# Which strain along [100] under uniaxial stress brings the Fermi velocity of Ti2SiGe (Pmmm) to a set value?

You vary the strain along [100] under uniaxial stress for Ti2SiGe (Pmmm) until its Fermi velocity comes to 4.067 ×10⁵ m/s within 0.010 ×10⁵ m/s. The calculations run in VASP 6.6.1 with r2SCAN. The structures come from an earlier relaxation with PBEsol, not with the method used here. You can run the calculation only at -0.8, 0, +0.8 and +1.6 %.

At 0 %, the first calculation yields 4.110 ×10⁵ m/s. This lies too high. To learn which way the value moves, a second run at -0.8 % follows, giving 4.067 ×10⁵ m/s. That meets the target within the tolerance. The search ends here, after two runs.